The task is to find, among 11 crystals that contain calcium, a crystal whose band gap is 2.98 eV to within 0.10 eV. Each candidate is calculated separately using the unnamed plane-wave code with r2SCAN. I did not relax the structures in this step. They come from an earlier relaxation with PBE.

The mean atomic mass of each candidate is already known and is listed below.

| candidate | structure | mean atomic mass (u) |
|---|---|---|
| SrCaNb2O6 | Pmm2 | 40.95 |
| CaMg2HgSe4 | R3m | 75.65 |
| CaH2 | Pnma | 14.03 |
| CaMnF4 | I4/mcm | 28.50 |
| SrCa2Pd3O6 | Cmmm | 48.59 |
| CaLaCu4Ge4 | C2/m | 72.37 |
| SrCaVO4 | I4mm | 34.66 |
| CaGe2O5 | P-1 | 33.17 |
| CaMnBiAs | I4/mmm | 94.73 |
| CsCaLiF4 | P4/mmm | 36.56 |
| SrCaTi2O6 | I-42m | 31.94 |

Earlier results for crystals that contain calcium show that those with a higher mean atomic mass mostly have a smaller band gap, and I used this to guide my choice. First I calculated CaLaCu4Ge4, and the band gap is 0.00 eV. The value is too low. So the next pick is CaGe2O5, whose mean atomic mass is lower, at 33.17 u. It gives 3.03 eV. With this result, I have found the crystal I was looking for, after two runs.